The question addressed here is which of 11 crystals that contain platinum has a maximum zone-centre phonon frequency without LO shift of 360.7 cm⁻¹, within 20.0 cm⁻¹. The maximum zone-centre phonon frequency without LO shift is calculated with vdW-DF-C09 in SIESTA, one candidate at a time.

For each candidate, the mean nearest-neighbour distance has been obtained in earlier calculations. These values are as follows.

| candidate | mean nearest-neighbour distance (Å) |
|---|---|
| PdPt (P4/mmm) | 2.75 |
| PtSe2 (CdI2 type) | 2.54 |
| HfPtSi (half-Heusler) | 2.62 |
| CoPt (CsCl type) | 2.58 |
| PtSi2 (fluorite) | 2.52 |
| CoPtO2 (R-3m) | 1.92 |
| HfPtS4 (P2/m) | 2.45 |
| PtSnSeS3 (P3m1) | 2.53 |
| PtRu (P4/mmm) | 2.71 |
| CoPtSeO (R3m) | 2.06 |
| Al2CuPt (P-6m2) | 2.59 |

In earlier results for crystals that contain platinum, the mean nearest-neighbour distance and the maximum zone-centre phonon frequency without LO shift mostly move in opposite directions: a larger mean nearest-neighbour distance goes with a lower maximum zone-centre phonon frequency without LO shift. This is used to select candidates. The search begins with PtSe2, which gives 219.4 cm⁻¹. Since the value is too low, a candidate with a smaller mean nearest-neighbour distance follows, namely HfPtS4 with 2.45 Å. The calculation gives 350.8 cm⁻¹. The result matches the target of 360.7 cm⁻¹, so this is the crystal that was looked for.